The problem is to find the pressure at which the lattice thermal conductivity at 300 K of GaAl3N4 (P-43m) reaches 129 W/(m K), within 3 W/(m K). Calculations with r2SCAN in VASP are used to answer it. The admissible settings for a run are 0, 5, 10 and 20 GPa. No other values can be treated.

We begin at 5 GPa, which yields 147 W/(m K). The value exceeds the target, but one run does not tell us which way to proceed. We therefore try 10 GPa, which gives 163 W/(m K). A linear estimate from the last two results places the target near -0.6 GPa. We therefore run at 0 GPa, the nearest setting available, and obtain 128 W/(m K). This meets the target: at 0 GPa the value is 128 W/(m K), which agrees with 129 W/(m K) within the tolerance. In all, three runs were needed.

All of the runs described so far are summarised below in the order of their execution.

| pressure (GPa) | lattice thermal conductivity at 300 K (W/(m K)) |
|---|---|
| 5 | 147 |
| 10 | 163 |
| 0 | 128 |